The question is which of 13 crystals of space group I4_1/amd reaches a mean nearest-neighbour distance of 1.964 Å, with a tolerance of 0.030 Å. PBEsol calculations in VASP 6.6.1 test one candidate at a time. Already available for each candidate is its mean atomic mass, as follows.

| candidate | mean atomic mass (u) |
|---|---|
| AuBr | 138 |
| Li2AgSn2 | 72 |
| FeNi | 57 |
| SiO2 | 20 |
| GeO2 | 35 |
| ZrHfO4 | 56 |
| NaCr2O4 | 27 |
| Al2CoRu | 53 |
| SnO2 | 50 |
| NiPd | 83 |
| NaBiS2 | 74 |
| Ti2N | 37 |
| SrCu2O2 | 49 |

Earlier results for crystals of space group I4_1/amd show that those with a higher mean atomic mass mostly have a larger mean nearest-neighbour distance, and this guides the choice. FeNi comes first. Its mean nearest-neighbour distance is 2.476 Å. That lies above the target. Choosing a lower mean atomic mass leads to SiO2, at 20 u, which gives 1.766 Å. A linear estimate puts the target near a mean atomic mass of 30 u, so NaCr2O4, the nearest remaining at 27 u, comes next. The result is 1.976 Å. This crystal meets the target within the tolerance, which ends the search.